Suppose an elastic constant C12 of 36.9 GPa is required, within 5.0 GPa. Which of 15 crystals of three elements provides it? We calculate candidates one at a time, using UPET with PET-OMat-S. For each candidate, the volume per atom from earlier calculations is listed here.

| candidate | structure | volume per atom (Å³) |
|---|---|---|
| Si9Ge2Sn3 | R3m | 23.71 |
| Zn3HgSe4 | P-4m2 | 25.28 |
| TaNb3Co12 | P4/mmm | 12.08 |
| ZrNbO4 | P-4m2 | 11.28 |
| CaMgSn2 | P4/mmm | 25.88 |
| Li2IBr | P4/mmm | 24.28 |
| Al3CoAu | P3m1 | 15.50 |
| NaCo4Sb12 | Im-3 | 22.69 |
| TaNbRu2 | P4/mmm | 16.17 |
| Co2NiGe6 | P-3m1 | 15.18 |
| MnCuTe2 | P4/mmm | 22.11 |
| HgSn2Se3 | P-3m1 | 26.76 |
| Ti2NiSi6 | I4/mmm | 15.29 |
| Y2Sc3N5 | I4/mmm | 12.91 |
| FeRu2Sn | Heusler | 15.10 |

Among crystals of three elements, earlier results show that the elastic constant C12 is mostly lower where the volume per atom is larger. This rule guides the search.

1. For Al3CoAu, the first candidate, the result is 83.0 GPa.
2. To bring the result down, the search picks a crystal with a larger volume per atom: MnCuTe2 (22.11 Å³). It gives 48.7 GPa.
3. Next, a linear estimate gives a volume per atom of about 24.38 Å³, and Li2IBr, with 24.28 Å³, is the closest candidate left. It gives 7.5 GPa.
4. A straight line through the last two results puts the target at a volume per atom of about 22.73 Å³. Of the remaining candidates, NaCo4Sb12 (22.69 Å³) comes nearest and gives 34.2 GPa.

This is the crystal we were looking for, so the search ends.